We seek, among 12 crystals of space group Immm, a crystal whose volume per atom is 11.26 Å³, to within 0.40 Å³. Candidates are calculated one after another with PBE in VASP.

The mean atomic mass of every candidate is already known. The table lists it.

| candidate | mean atomic mass (u) |
|---|---|
| NaAlFe3Si | 40.9 |
| Ho3Mn4Sn4 | 108.1 |
| MnFeCo2 | 57.2 |
| Ni5Cu2Au8 | 133.1 |
| Sc3NiB4 | 29.6 |
| DyMn6In6 | 90.8 |
| Hf2NbN3 | 82.0 |
| Na3Ag2F5 | 38.0 |
| Cr2PdC2 | 46.9 |
| HfFeSi2 | 72.6 |
| Ca2PdO3 | 39.1 |
| Er6InCo2 | 137.4 |

Earlier work on crystals of space group Immm shows a common tendency. Those with the higher mean atomic mass mostly also have the larger volume per atom. The next candidate is chosen with this in mind.

For HfFeSi2, the first candidate, the calculation yields 13.98 Å³.

Too high a result points to a crystal with a lower mean atomic mass. The choice is Cr2PdC2, with 46.9 u. It yields 10.27 Å³.

A straight line through the last two results puts the target at a mean atomic mass of about 53.8 u. Among the remaining candidates, MnFeCo2 comes nearest with 57.2 u, and it gives 11.56 Å³.

This value is close enough to the target of 11.26 Å³. The search among the crystals ends here.